Matching a prescribed transverse speed of sound within crystals of space group F-43m

This section identifies which of 12 crystals of space group F-43m has a transverse speed of sound of 2.2 km/s, within 0.1 km/s. The transverse speed of sound is calculated for one candidate at a time with PET-OMat-S in UPET 0.3.1. The following table gives the known mean atomic mass of every candidate.

| candidate | mean atomic mass (u) |
|---|---|
| MgAl4CoO8 | 23 |
| CoW2Si | 114 |
| GaCo4AuS8 | 54 |
| CaZnCr4S8 | 41 |
| AlGaRu4O8 | 45 |
| TaMnAlRh | 91 |
| Zr5SiN8 | 43 |
| YScGaAu | 100 |
| LiNdMgHg | 94 |
| LuYMgAl | 79 |
| Li2AlGaGe2 | 43 |
| TiGeO4 | 31 |

For crystals of space group F-43m, previous results show a lower transverse speed of sound in most cases where the mean atomic mass is higher. This relation directs the search. For the first candidate, CaZnCr4S8, the calculation gives 2.4 km/s. As the result exceeds the target, the next candidate has a higher mean atomic mass. This is AlGaRu4O8, at 45 u, which gives 2.2 km/s. With its result inside the tolerance, this crystal is the one sought, and no further candidates are examined.